# Which of the crystals that contain nitrogen has the elastic constant C33 we want?

Among 12 crystals that contain nitrogen, which one has an elastic constant C33 of 165.0 GPa, within 10.0 GPa? I find out with PET-OMAD-S calculations in UPET, one crystal at a time. For each candidate, the volume per atom is known from earlier work, and I collect the values in the following table.

| candidate | volume per atom (Å³) |
|---|---|
| Ga5As2P2N (R3m) | 19.26 |
| Al3InN4 (I4/mmm) | 9.53 |
| Al3In3P2N4 (P3m1) | 16.04 |
| Ta2VN3 (P-6) | 10.53 |
| Y3Ga2InN6 (P3m1) | 15.30 |
| Nb2VCN2 (P3m1) | 10.03 |
| Hf3TiCN3 (P4mm) | 11.15 |
| ScInN2 (I-42d) | 14.83 |
| Al6PN5 (P31m) | 11.74 |
| Si3Ge3N8 (R3) | 10.44 |
| TlCN2 (P6_3/mmc) | 16.49 |
| NaTaN2 (R-3m) | 11.85 |

Among crystals that contain nitrogen, earlier results show that a larger volume per atom mostly comes with a lower elastic constant C33. So I use the volume per atom to decide which candidate to try. The first candidate is Ta2VN3, and its elastic constant C33 comes out as 633.6 GPa. I need a lower value, so I go to a crystal with a larger volume per atom. For Ga5As2P2N, with 19.26 Å³, I get 167.7 GPa. With this result I have found the crystal I was looking for.